## A search over pressure for a chosen lattice parameter a of W (bcc)

Calculations with SevenNet-0 in SevenNet 0.13.0 were used to determine at which pressure the lattice parameter a of W (bcc) came to 3.1602 Å, within 0.0020 Å. Runs could be performed only at 0, 3, 6 and 9 GPa.

The first run, at 0 GPa, gave 3.1901 Å. The result up to this point had been too high. As pressure usually shortens the lattice parameters, 3 GPa lay on the side that should correct this, and it gave 3.1797 Å.

A linear estimate from the last two runs put the target at about 8.6 GPa, so the next run was made at the nearest available setting, 9 GPa. It gave 3.1601 Å. Since this fell within the tolerance, the search stopped after three runs.